Searching among crystals that contain tellurium for a prescribed band gap

We search 9 crystals that contain tellurium for one with a band gap of 0.36 eV to within 0.04 eV, computing each candidate in turn with PBE+D4 in CP2K.

Previous calculations provide the following values of formation energy for the candidates:

\begin{tabular}{lr}
\hline
candidate & formation energy (eV/atom) \\
\hline
Cd10Te8SeS (Pm) & -0.4039 \\
ZnCd3Te2S2 (Cmm2) & -0.5364 \\
Zn8Te4SeS3 (I-4m2) & -0.6127 \\
As2Te2S (R3m) & -0.0491 \\
As2Te2O (R3m) & -0.1053 \\
Mg4ZnCd3Te8 (R3m) & -0.6465 \\
Zn2Cd4Te4SeS (C2) & -0.5392 \\
GaTlTeSe (R3m) & -0.2066 \\
Bi3Te2S (P-3m1) & -0.2481 \\
\hline
\end{tabular}

For crystals that contain tellurium, a smaller band gap has mostly been found together with a higher formation energy, and the selection relies on this. We start with Zn8Te4SeS3, which gives 0.90 eV. To lower the result, the search moves to a higher formation energy with Bi3Te2S (-0.2481 eV/atom), which gives 0.00 eV. From a straight line through the latest two points, the target corresponds to a formation energy of about -0.3939 eV/atom. We calculate Cd10Te8SeS (-0.4039 eV/atom), the closest match, and obtain 0.34 eV. This crystal meets the target of 0.36 eV within the tolerance, so the search stops here.